Selecting from films that contain nitrogen by ionisation energy

Which of 15 films that contain nitrogen reaches an ionisation energy of 4.92 eV, within 0.10 eV? To answer this, the ionisation energy is computed with r2SCAN+D3(BJ) in the unnamed plane-wave code for one candidate at a time.

Earlier calculations already provide the mean nearest-neighbour distance for every candidate, and these values are collected in the following table.

\begin{tabular}{lrrr}
\hline
candidate & crystal structure & film & mean nearest-neighbour distance (Å) \\
\hline
MgZn2N2(11-20) & P-3m1 & 6.6 Å & 1.885 \\
ZnSiN2(11-20) & P3m1 & 10.7 Å & 1.756 \\
YGaIn2N4(010) & Cm & 7.1 Å & 2.011 \\
Ga2InN3(110) & – & 10 Å, In at the surface & 1.957 \\
Si2N2O(010) & – & 8 Å, N at the surface & 1.641 \\
Li5NCl2(11-20) & R-3m & 9.0 Å & 2.108 \\
In5AsP3N(010) & Imm2 & 8.2 Å & 2.418 \\
GaN(110) & – & 10 Å, Ga at the surface & 1.901 \\
La4S3N2(100) & Pnnm & 6.8 Å & 2.515 \\
Si3N4(0001) & P6\_3/m & 4.4 Å & 1.659 \\
ScGa2N3(110) & – & 10 Å, Sc at the surface & 1.950 \\
MgGeN2(11-20) & P3m1 & 9.7 Å & 1.847 \\
AlN(11-20) & P6\_3/mmc & 6.6 Å & 1.873 \\
GaAlN2(100) & P-4m2 & 4.7 Å & 1.840 \\
Lu3InN4(010) & C2/m & 6.7 Å & 2.169 \\
\hline
\end{tabular}

In earlier results for films that contain nitrogen, crystals whose mean nearest-neighbour distance is larger mostly have an ionisation energy that is lower, which serves as a guide for the selection. The first calculation, for In5AsP3N(010), yields 5.08 eV. This is too high, so the next candidate should have a larger mean nearest-neighbour distance. The choice is La4S3N2(100), whose mean nearest-neighbour distance is 2.515 Å, and it gives 4.92 eV. With this value the crystal meets the requirement, and no further candidates need to be calculated.